To identify a crystal with a net spin moment per atom of 1.201 μB (tolerance 0.060 μB) among 14 crystals that contain boron, PBE+U calculations were run in VASP for one candidate at a time. Previously calculated values of the volume per atom for the candidates are summarised below.

```
candidate	structure	volume per atom (Å³)
Sr2FeB2O6	P2_1/c	13.21
MgVB3O7	Cmme	8.85
MnPdBO4	Pnma	13.67
MnCo2B2O6	Pnnm	10.03
Gd2CoRh5B2	P4/mbm	14.51
Li3FeB3O7	P-1	10.01
Ni2B2O5	P-1	9.62
LiEu4B3N6	Im-3m	14.73
Gd3Ru6Sn2B2	P-62m	18.26
Sr3V3B2O12	P-62m	12.31
EuRu2BP	Cmcm	15.89
Gd2Al2Re3B4	C2/c	14.33
GdNi12B6	R-3m	10.10
Co3BSbO7	Cm	12.13
```

Among crystals that contain boron, earlier results showed that the net spin moment per atom was mostly larger where the volume per atom was larger, and candidates were chosen accordingly. For Gd3Ru6Sn2B2, the first crystal calculated, the result was 1.597 μB. The result was too high, so a crystal with a smaller volume per atom was chosen next: LiEu4B3N6, with a volume per atom of 14.73 Å³. It gave 2.000 μB. The rule of thumb failed for LiEu4B3N6, whose result lay further from the target. The volume per atom alone was therefore not decisive, and the search went on. As the last result was too high, the search moved to a smaller volume per atom and took Co3BSbO7 (12.13 Å³), giving 0.000 μB. A straight line through the last two results placed the target at a volume per atom of about 13.69 Å³. Of the remaining candidates, MnPdBO4 came closest (13.67 Å³) and gave 0.572 μB. Since the value fell short of the target, the next candidate had a larger volume per atom. This was Gd2CoRh5B2 (14.51 Å³), which gave 1.163 μB. With this result, the crystal that was looked for had been found.